At which strain along [001] under uniaxial stress does the minimum direct gap of BaLiAgGeSe4 (I-4) reach 0.754 eV, within 0.004 eV? We answer this with optB88-vdW calculations in VASP. The crystal structures were relaxed beforehand with PBEsol. No setting other than 0, +1, +2 and +3 % can be sampled.

The search begins at 0 %, with a result of 0.670 eV. The opening run at the edge of the range produced a value that is too low. With one side excluded, the search continues at +2 %, which yields 0.722 eV. Drawing a straight line through the last two results points to about +3.2 %. The run at +3 %, closest to this, gives 0.753 eV. This lies within the tolerance, and the search ends after three runs.